Searching crystals that contain scandium for a wanted band gap

Using PBE in VASP, we calculate the band gap of 13 crystals that contain scandium one at a time until one comes to 0.654 eV, within 0.100 eV. For each candidate, the mean nearest-neighbour distance is available from previous calculations and is listed below.

\begin{tabular}{lrr}
\hline
candidate & structure & mean nearest-neighbour distance (Å) \\
\hline
Sc4GaInN6 & Pmmm & 2.2331 \\
Sc2ZrRu3P3 & Amm2 & 2.5372 \\
LaScSi2Ge2 & P2 & 2.6303 \\
LaScAs2O8 & I-4m2 & 1.8292 \\
ScVGe2 & Pmn2\_1 & 2.5929 \\
ScZr2TaO8 & I-4 & 2.0183 \\
KSc2TaO6 & P4mm & 2.0862 \\
Sc3In2N5 & R-3m & 2.2792 \\
Y6ScInN8 & C2/m & 2.3917 \\
Sc2AlGaIn2N6 & Pmm2 & 2.1631 \\
CsScMo2O8 & P-3m1 & 1.9321 \\
ScAl2Ga4SbN8 & I-4m2 & 1.9750 \\
Sc2GeSe2S2 & Imm2 & 2.5758 \\
\hline
\end{tabular}

To choose the next candidate, we rely on a trend seen in earlier results for crystals that contain scandium: a larger mean nearest-neighbour distance mostly comes with a smaller band gap.

For the first candidate, LaScSi2Ge2, the calculation gives 0.000 eV.

The value is too low. Sc2GeSe2S2 has a smaller mean nearest-neighbour distance, namely 2.5758 Å, so it comes next, giving 0.614 eV.

This crystal meets the target of 0.654 eV within the tolerance, which ends the search after two runs.